Which of 11 crystals of space group Ima2 that contain nitrogen has a lattice parameter b of 7.5061 Å, within 0.0800 Å? The lattice parameter b is calculated for one candidate at a time with PET-OMat-S in UPET.

For each candidate the mean atomic mass is known beforehand:

```
candidate  mean atomic mass (u)
Ta3CN2                     97.1
TiPbN2                     70.8
BaCeNCl3                   66.3
HfPbN2                    103.4
MgSiN2                     20.1
Ta2NbCN2                   82.5
MgGeN2                     31.2
ZnGeN2                     41.5
GeSnN2                     54.8
Al2PN                      24.7
MgSnN2                     42.8
```

Candidates are selected according to a trend among crystals of space group Ima2 that contain nitrogen: earlier results show that a higher mean atomic mass mostly goes with a larger lattice parameter b.

1. Starting with TiPbN2, the result is 8.1502 Å.
2. To lower the result, MgSnN2, with a lower mean atomic mass of 42.8 u, is calculated next: 8.2645 Å.
3. With MgSnN2 the result moved away from the target, so mean atomic mass is an imperfect guide. To lower the result, MgSiN2, with a lower mean atomic mass of 20.1 u, is calculated next: 7.1654 Å.
4. A straight line through the last two results puts the target at a mean atomic mass of about 27.1 u. Of those left, Al2PN comes nearest (24.7 u) and gives 7.0447 Å.
5. Against the rule of thumb, Al2PN lies further from the target, a sign that mean atomic mass is not all that counts. To raise the result, ZnGeN2, with a higher mean atomic mass of 41.5 u, is calculated next: 7.4694 Å.

This crystal is therefore the one sought, and the search ends.